Which of the crystals that contain beryllium has the wanted refractive index

The task is to find, among 10 crystals that contain beryllium, one with a refractive index of 2.138, to within 0.030. Each candidate is calculated separately with LDA in Quantum ESPRESSO. The crystal structures were relaxed beforehand with PBEsol, a different method from the one used for the values here. Earlier calculations give the minimum direct gap for every candidate, as listed below.

| candidate | minimum direct gap (eV) |
|---|---|
| MgBe2N2 (P-3m1) | 5.2 |
| BeF2 (P6_222) | 7.9 |
| Be2CdN2 (P-3m1) | 1.6 |
| BeO (zinc blende) | 7.6 |
| BeO (rock salt) | 8.8 |
| BeS (zinc blende) | 5.5 |
| CaBe2N2 (P-3m1) | 2.8 |
| BeO (wurtzite) | 7.6 |
| BeO (P4_2/mnm) | 7.2 |
| ZnBe2N2 (P-3m1) | 3.7 |

For crystals that contain beryllium, previous results suggest a simple guide: where the minimum direct gap is larger, the refractive index is mostly lower. The candidates are picked with this in mind. The search starts with BeO (zinc blende), which gives 1.763. That is too low, so the next candidate has a smaller minimum direct gap: MgBe2N2, with 5.2 eV. It gives 2.158. The search ends with this crystal, after two runs.